### Biaxial strain in the (001) plane required for a given mean nearest-neighbour distance of Ba2ZrSnO6 (P4/mmm)

Question: at which biaxial strain in the (001) plane does the mean nearest-neighbour distance of Ba2ZrSnO6 (P4/mmm) reach 2.2479 Å, within 0.0005 Å? Calculations with rigid-ion Morse in LAMMPS are used to answer it. The available settings are restricted to -0.5, 0, +0.5 and +1 %.

Run 1 is made at 0 %. Result: 2.2415 Å. So far the result is too low. It is known that stretching a crystal usually moves its atoms apart. The next setting is therefore +0.5 %, and it yields 2.2452 Å. By a linear estimate through the last two points, the target lies at about +0.86 %. The next run uses +1 % and yields 2.2482 Å. The value is within the tolerance. The search ends.